**Tuning the lattice parameter a of GaS (single layer) by share of S replaced by Te**

For GaS (single layer), the share of S replaced by Te is sought at which the lattice parameter a equals 3.639 Å to within 0.020 Å. The calculations employ PW91 and were run in GPAW 26.7.0. The available settings are limited to 0, 25, 50, 75 and 100 %, and calculations at intermediate values are not possible.

The initial run was made at 75 % and produced 4.017 Å.
The result lies above the target. Since one run alone does not indicate the direction of change, a further calculation was performed at 100 %. It gave 4.126 Å.
The last step went in the wrong direction, so the next run was made on the other side, at 25 %. It gave 3.773 Å.
The last step went in the right direction but not far enough, so the next run was made further on, at 0 %. It gave 3.641 Å.
This value agrees with the target of 3.639 Å within the tolerance, and the search ends here.